**Films that contain vanadium: looking for a suitable density of states near the Fermi level**

I looked for one of 11 films that contain vanadium with a density of states near the Fermi level of 0.36 states/eV per atom within 0.03 states/eV per atom, calculating the candidates one by one with r2SCAN in VASP 6.6.1. The table below gives the mean nearest-neighbour distance for each candidate, taken from earlier calculations.

\begin{tabular}{lrrr}
\hline
candidate & crystal structure & film & mean nearest-neighbour distance (Å) \\
\hline
NbVC(11-20) & P3m1 & 6.0 Å & 2.0154 \\
V2RuMo(110) & Heusler & 4.2 Å & 2.4367 \\
Ti2VMoN2(100) & Imm2 & 4.0 Å & 1.9774 \\
NbVCO(11-20) & R3m & 9.1 Å & 2.0099 \\
V2SiC(11-20) & R-3m & 7.2 Å & 2.1059 \\
HfVSi(100) & P4/nmm & 7.2 Å & 2.5564 \\
TaVB4(10-11) & – & 8 Å, Ta at the surface & 1.8757 \\
ZrV2N3(10-10) & P-3m1 & 5.2 Å & 1.9029 \\
Ti2VN3(001) & I4/mmm & 18.8 Å & 2.0455 \\
TiVCN(110) & P4/mmm & 10.4 Å & 2.0290 \\
TaVRu2(110) & P4/mmm & 8.3 Å & 2.5686 \\
\hline
\end{tabular}

For films that contain vanadium, previous results suggest that where the mean nearest-neighbour distance is larger, the density of states near the Fermi level is mostly higher too. I let that guide the search.

1. TiVCN(110) was calculated first and gave a density of states near the Fermi level of 0.58 states/eV per atom.
2. That is too high, so the next candidate had a smaller mean nearest-neighbour distance: TaVB4(10-11), at 1.8757 Å. It gave 0.28 states/eV per atom.
3. Fitting a straight line to the last two results gives a mean nearest-neighbour distance of 1.9166 Å or so for the target. Among the rest, ZrV2N3(10-10) is closest at 1.9029 Å, and its value came to 0.45 states/eV per atom.

I've come to the end of the search without finding a match. Going by the results so far and the rule we've been searching by, the crystal we want should have a mean nearest-neighbour distance between 1.8757 Å and 1.9029 Å, but none of the candidates I haven't yet tried falls in that range. Over three runs in all, the nearest I got was TaVB4(10-11), at 0.28 states/eV per atom.